The question addressed here is at which biaxial strain in the (0001) plane the minimum direct gap of ZnS (R3m) reaches 1.843 eV, within 0.030 eV, and calculations with SIESTA at the LDA level are used to answer it. Only the settings 0, +1.5, +3 and +4.5 % are accessible to the calculations, which restricts the comparison to these points.

The opening run is made at 0 % and returns 2.407 eV.

A value that is too high at the very end of the range leaves only the settings on one side to be tried, and the search accordingly moved to +3 %, where the result was 2.047 eV.

A linear estimate based on the two latest runs gives roughly +4.7 %, and the calculation at the closest available setting, +4.5 %, returns 1.861 eV.

The result is therefore close enough to the target, and the search concluded after three runs.

All of the runs mentioned in this section appear in the table below, listed in the order they were performed.

| strain (%) | minimum direct gap (eV) |
|---|---|
| 0 | 2.407 |
| 3 | 2.047 |
| 4.5 | 1.861 |